Tuning the density of LuNbSiGeO8 (I-4m2) through the pressure

The question was what pressure brings the density of LuNbSiGeO8 (I-4m2) to 6.33 g/cm³, give or take 0.01 g/cm³. I searched for the answer with PET-OMAD-S in UPET. Runs are possible only at 0, 2, 4 and 8 GPa.

Starting at 0 GPa, I got a value of 6.10 g/cm³. The last result was too low, and since pressure raises the density, 4 GPa was the sensible next setting. That run gave 6.22 g/cm³.

Following a straight line through the last two results, I expected the target near 7.7 GPa. So I tried 8 GPa, the nearest setting, and got 6.33 g/cm³. Close enough to the target, so I stopped here.

Below are all the runs I just described, in the order I made them.

```
pressure (GPa)  density (g/cm³)
0                          6.10
4                          6.22
8                          6.33
```